**Workflow record: minimum direct gap of SiGe (zinc blende) controlled by strain along [110] under uniaxial stress**

The aim was to find the strain along [110] under uniaxial stress at which the minimum direct gap of SiGe (zinc blende) reached 1.401 eV, within 0.010 eV. Calculations with PBEsol in FLEUR were used to answer this. All structures used here had been relaxed beforehand with HSE06. Runs were possible only at the following settings: 0, +0.75, +1.5 and +2.25 %.

Starting at 0 %, the calculated value was 1.577 eV.

A value that was too high came from the first run, which had used the setting at the end of the range. The search therefore continued with +1.5 % on the only side left, and this run gave 1.401 eV.

With the result within the tolerance around the target of 1.401 eV, the search was complete after two runs.